The aim is to find the pressure at which ZnCu2SnO4 (P4mm) has a mean nearest-neighbour distance of 1.9884 Å, within 0.0004 Å. Method: rev-vdW-DF2 in VASP. The available settings are 0, 1.5, 3, 4.5 and 6 GPa, and no others can be run.

The search starts at 0 GPa, with a result of 2.0002 Å. So far the result is too high. Because pressure usually brings the atoms closer together, the search moves to 1.5 GPa, which gives 1.9959 Å. By a straight line through the last two points, the target lies at about 4.1 GPa. 4.5 GPa is the nearest setting and gives 1.9897 Å. Still short of the target after a step in the right direction. At 6 GPa the result is 1.9875 Å. Between 4.5 GPa and 6 GPa the result crosses 1.9884 Å, yet neither setting lands within the tolerance. No setting in between is available. The nearest result is 1.9875 Å, from 6 GPa. Interpolating linearly gives about 5.4 GPa.